Calculations with r2SCAN in VASP 6.6.1, carried out for one candidate at a time, are used to find which of 11 gallium-doped crystals has a maximum gap near the Fermi level of 5.1 eV within 0.1 eV.

Each candidate's distance to the site's neighbours has been determined in earlier calculations. The values are as follows.

| candidate | crystal structure | defect | mean distance to neighbours (Å) |
|---|---|---|---|
| MgCdHgS3 | P3m1 | Ga-doped, cell of 24 atoms | 2.3132 |
| SiGe5 | C2/m | Ga-doped, cell of 24 atoms | 2.4262 |
| Mg2TiGeO6 | R3 | Ga-doped, cell of 40 atoms | 1.9982 |
| Si4SnC5 | P3m1 | Ga-doped, cell of 40 atoms | 2.0170 |
| SiGe | zinc blende | Ga-doped, cell of 32 atoms | 2.4263 |
| BeO | P4_2/mnm | Ga-doped, cell of 32 atoms | 1.9699 |
| LiNbO3 | R3c | Ga-doped, cell of 40 atoms | 1.9779 |
| Sc3AlInN5 | Cm | Ga-doped, cell of 30 atoms | 2.2106 |
| Al4SbP3 | Cm | Ga-doped, cell of 32 atoms | 2.4332 |
| CdSe | zinc blende | Ga-doped, cell of 32 atoms | 2.4794 |
| Al2InSbAs2 | Imm2 | Ga-doped, cell of 30 atoms | 2.5042 |

The choice of candidates rests on a trend seen in earlier results for gallium-doped crystals, where a larger distance to the site's neighbours mostly comes with a smaller maximum gap near the Fermi level. The search begins with Ga-doped Si4SnC5, whose maximum gap near the Fermi level comes out as 1.6 eV. This is too low, so a crystal with a smaller distance to the site's neighbours is taken next: Ga-doped BeO, whose distance to the site's neighbours is 1.9699 Å. It gives 5.0 eV. This crystal is therefore the one sought, and the search ends.